For NbSn2 (Fddd) I look for the strain along [001] under uniaxial stress that brings the density to 8.06 g/cm³, give or take 0.01 g/cm³, using PET-MAD-S 1.6 in UPET. My calculations are restricted to -2.4, -1.2, 0, +1.2 and +2.4 %, so the answer has to come from those runs.

First run at +1.2 %: 8.10 g/cm³. Stretching a crystal usually lowers its density. With the current value too high, that points me to +2.4 %, and the run there gives 8.04 g/cm³. No setting reaches 8.06 g/cm³ within the tolerance. The neighbouring settings +1.2 % and +2.4 % give results on either side of it, but neither is close enough. The closest is +2.4 %, at 8.04 g/cm³. A straight line between the two results reaches 8.06 g/cm³ at about +2.0 %.